A crystal with a volume per atom of 18.571 Å³, within 0.700 Å³, was searched for among 12 crystals of space group I4/mmm. To this end, the volume per atom was computed with Quantum ESPRESSO 7.5, using rev-vdW-DF2, for one candidate at a time. The mean atomic mass of each candidate, which is already known, is listed in the following table.

| candidate | mean atomic mass (u) |
|---|---|
| HgI | 164 |
| Cd | 112 |
| SnSe | 99 |
| PbSe | 143 |
| AuCl | 116 |
| NiPb2N2 | 100 |
| Br | 80 |
| GeSe | 76 |
| P | 31 |
| Sn | 119 |
| HgBr | 140 |
| I | 127 |

Earlier results for crystals of space group I4/mmm show that those with a higher mean atomic mass mostly have a larger volume per atom. This trend was used to guide the choice of candidates.

For HgBr, the first candidate, the volume per atom was calculated as 30.780 Å³. Since the value exceeded the target, Br, with a lower mean atomic mass of 80 u, was calculated next, yielding 28.781 Å³. As the value was too high, P was taken next because of its lower mean atomic mass of 31 u. A value of 15.599 Å³ was obtained. The value being below the target, the next candidate was GeSe, which has a higher mean atomic mass (76 u). It gave 22.145 Å³. The search did not yield the wanted crystal. According to the rule followed and the results collected, its mean atomic mass should lie between 31 u and 76 u. No candidate that remains untried has a mean atomic mass in this interval. The closest result was obtained for P, for which 15.599 Å³ was computed.